The aim is to identify, among 10 crystals that contain gallium, a crystal whose formation energy is -0.2442 eV/atom to within 0.0080 eV/atom. Candidates are calculated one after another with PET-OMAD-S using UPET. For every candidate, the mean atomic mass is available in advance, as shown here.

| candidate | mean atomic mass (u) |
|---|---|
| GaRu3 (P6_3/mmc) | 93.2 |
| Ga4SbAs2P (R3m) | 72.7 |
| GaInS2 (Pmn2_1) | 62.2 |
| Al2Ga3Sb4P (Imm2) | 78.1 |
| Ga2In4Sb3As3 (P3m1) | 99.1 |
| Ga2InP3 (Cmc2_1) | 57.9 |
| AlGa5As6 (Pmm2) | 68.8 |
| GaInAs2 (R3m) | 83.6 |
| Ga3InTl2P6 (P-4m2) | 76.5 |
| AlGaSbP (Pmm2) | 62.4 |

The choice of candidate is guided by earlier results for crystals that contain gallium: where the mean atomic mass is higher, the formation energy is mostly higher as well. For Ga3InTl2P6, the first crystal calculated, the formation energy is -0.1302 eV/atom. The value is above the target. Next comes a crystal with a lower mean atomic mass: AlGaSbP, at 62.4 u. Its result is -0.2404 eV/atom. With this result the target of -0.2442 eV/atom is met within the tolerance, and this crystal is therefore the answer.